## Finding a crystal with a given effective hole mass among crystals that contain aluminium

We look for a crystal with an effective hole mass of 0.552 mₑ, allowing 0.020 mₑ. There are 9 candidates, all crystals that contain aluminium. The calculations use r2SCAN+rVV10 in VASP 6.6.1, one candidate at a time. Before these calculations, the structures were relaxed with r2SCAN. The table below gives the minimum direct gap for each candidate. The values come from earlier calculations.

| candidate | structure | minimum direct gap (eV) |
|---|---|---|
| ZnAlGaS4 | I-4 | 3.5 |
| La2YAl3O9 | P-3m1 | 4.0 |
| LaScAl2O6 | P-3m1 | 4.2 |
| ScAlIn2N4 | I-4m2 | 1.7 |
| YAl2In2N5 | I-4m2 | 1.4 |
| La2LuAl3O9 | P-3m1 | 4.1 |
| AlBiO3 | P6_3/mmc | 2.0 |
| LaAl2BiO6 | Imm2 | 3.9 |
| LuAlO3 | P6_3/mmc | 4.5 |

For crystals that contain aluminium, those with a larger minimum direct gap mostly have a larger effective hole mass. This guides the choice. First candidate: La2YAl3O9. Result: 0.853 mₑ. The result is above the target. We pick a crystal with a smaller minimum direct gap. This is ZnAlGaS4, at 3.5 eV. It gives 0.556 mₑ. The result meets 0.552 mₑ. This is the crystal we sought, found after two runs.